At which biaxial strain in the (001) plane does Al3Ga3In2N8 (Pm) have a density of 5.50 g/cm³, within 0.01 g/cm³? Calculations with PET-OMAD-S in UPET provide the answer. We cannot choose the setting freely, because runs are possible only at -1.5, -1, -0.5 and 0 %.

A first calculation at 0 % yields 5.46 g/cm³. As stretching a crystal usually lowers its density, and the present value is too low, the search moves towards -0.5 %. With this setting we obtain 5.50 g/cm³. This agrees with the target within the tolerance, which concludes the search.